The task is to find one of 12 crystals of space group P3m1 whose effective hole mass is 0.20 mₑ, within 0.04 mₑ. The effective hole mass is obtained from calculations with PBE in ABINIT 10.8.3, made for a single candidate at a time.

As a starting point, the following table lists the minimum direct gap for each candidate, as known from earlier calculations.

```
candidate    minimum direct gap (eV)
AlGaInN3                       0.801
ScGaIn2N4                      0.827
ScAlInN3                       2.261
ScAl3N4                        3.040
ZnHgS2                         0.371
Al5GaN6                        3.331
AlInP2                         1.443
YScGaN3                        1.838
LaScO3                         3.674
MgZn5Cd2Te8                    0.883
Al5GaP6                        2.102
MgZnTe2                        1.375
```

In earlier results for crystals of space group P3m1, the minimum direct gap and the effective hole mass have mostly risen together, so that a larger minimum direct gap points to a larger effective hole mass. This serves as a guide for the search.

The search starts with ScGaIn2N4, and the result is 0.65 mₑ. Since the result exceeds the target, we turn to a smaller minimum direct gap and take ZnHgS2, with 0.371 eV, which gives 0.17 mₑ. That agrees with 0.20 mₑ within the tolerance, so this crystal is the one we were looking for.